The task is to find, among 9 crystals of space group P3m1, one with a density of states near the Fermi level of 0.396 states/eV per atom, within 0.020 states/eV per atom. Candidates are calculated one after another with LDA+SOC in GPAW. The crystal structures used here had been relaxed beforehand with PBE+D3(BJ). The mean atomic mass of each candidate is already known and is listed below.

```
candidate,mean atomic mass (u)
Ti2TeS3,53.3
NbWSe2S2,83.1
TiPtSe3S,85.3
TaWSe2S2,97.8
ZrPtSe3S,92.5
Re2SeS3,91.3
Sn2TeSeS2,84.7
HfPtSe3S,107.1
TaMoSe2S2,83.2
```

Among crystals of space group P3m1, a higher mean atomic mass has mostly gone with a lower density of states near the Fermi level in earlier results. This guides which candidate to try next.

We start with ZrPtSe3S, which gives 0.209 states/eV per atom. The value is too low. NbWSe2S2, whose mean atomic mass is lower at 83.1 u, comes next and gives 0.471 states/eV per atom. From a straight line through the two most recent results, the target corresponds to a mean atomic mass of about 85.8 u. The closest remaining crystal is TiPtSe3S (85.3 u), with a result of 0.365 states/eV per atom. Because the last result is too low, the next choice is TaMoSe2S2, a crystal with a lower mean atomic mass (83.2 u). It gives 0.409 states/eV per atom. So TaMoSe2S2 is the crystal we were looking for, with a result of 0.409 states/eV per atom.